Finding the biaxial strain in the (001) plane that gives LuH2 (fluorite) a target density

The aim is to find the biaxial strain in the (001) plane at which LuH2 (fluorite) has a density of 9.62 g/cm³ (tolerance 0.02 g/cm³). Calculations were run with PBEsol in VASP 6.6.1. The available settings are limited to -3, -2, -1 and 0 %.

Run 1 is at -2 % and gives 9.82 g/cm³. The current value is too high, and stretching a crystal usually lowers its density. The search therefore continued with -1 %, which produced 9.71 g/cm³. From a linear estimate the target should lie at roughly -0.2 %. The run is made at 0 %, the closest available setting, and returns 9.62 g/cm³. The result falls within the tolerance, which completes the search.